We want the volume per atom of ScAl2BiO6 (I-42m) to be 10.27 Å³, within 0.02 Å³, and vary the pressure to get there. The calculations use SevenNet-0 in SevenNet. The available settings are 0, 2.5, 5, 7.5 and 10 GPa. Runs at other values are not possible.

Starting at 2.5 GPa, the value comes out as 10.15 Å³.

The value so far is too low. Since pressure lowers the volume per atom, the next setting should lie on the side that corrects this, so the next run uses 0 GPa. It gives 10.28 Å³.

Since this lies within the tolerance, the setting is accepted and the search ends.

Exactly 10.27 Å³ would correspond to about 0.19 GPa, interpolated between the runs.